At which share of Al replaced by Ga does the distance to the site's neighbours of AlNi (CsCl type) reach 2.4981 Å, within 0.0005 Å? We answer this with calculations using MACE-MPA-0 in MACE. For this question, the set of allowed settings is fixed: 0, 3.12, 6.25 and 12.5 %.

Run 1 is at 6.25 % and gives 2.5069 Å.

The result is too high, and one point does not give a direction. A second run at 0 % gives 2.4982 Å.

The result meets the target of 2.4981 Å within the tolerance. The search stops here.